At which volume per atom does the pressure of SiC (zinc blende) reach 3 GPa, within 1 GPa? BLYP+D4 calculations in VASP 6.6.1 are used to find out. Runs are available only at 9.725, 10.139, 10.76 and 10.967 Å³.

The search starts at 10.76 Å³, where the value is -8 GPa. Because a smaller volume means a higher pressure, a value that is too low calls for a move toward 10.139 Å³. That run gives 4 GPa.

This meets the target of 3 GPa within the allowed deviation. No further runs are needed. The exact target of 3 GPa would lie near 10.191 Å³, judging by interpolation between runs.